Target: a minimum direct gap of 0.74 eV for Pt2SnS6 (P-31m), within 0.03 eV. Variable: biaxial strain in the (0001) plane. Method: LDA in FLEUR MaX-R8.1. The crystal structures were relaxed beforehand with PBE+D3(BJ). Only the settings -2, -1, 0, +1 and +2 % are accessible to the calculations.

The search starts at 0 %, which gives 0.88 eV. Too high. A second run at +2 % is needed to see which way the value moves. It gives 0.63 eV. The last two runs define a straight line that meets the target at about +1.1 %. At +1 %, the nearest setting available, the result is 0.76 eV. This meets the target of 0.74 eV within the tolerance, and the search is complete after three runs.

All runs are collected in the following table in chronological order.

```
strain (%)  minimum direct gap (eV)
0                              0.88
2                              0.63
1                              0.76
```